At which pressure does the minimum optical phonon frequency of TiWC (P3m1) reach 185.8 cm⁻¹, within 0.4 cm⁻¹? Calculations with PBEsol in GPAW answer this. Values are available at 0, 2.5, 5 and 10 GPa. Other settings have no entries.

At 10 GPa, the first run gives 194.5 cm⁻¹. At the end setting of the first run, the value was too high. So the search can only move one way. 2.5 GPa comes next, with a result of 188.0 cm⁻¹. Drawing a straight line through the last two results puts the target near 0.0 GPa. The closest setting we can use is 0 GPa. The result is 185.6 cm⁻¹. The target is met within the tolerance. The search ends after three runs.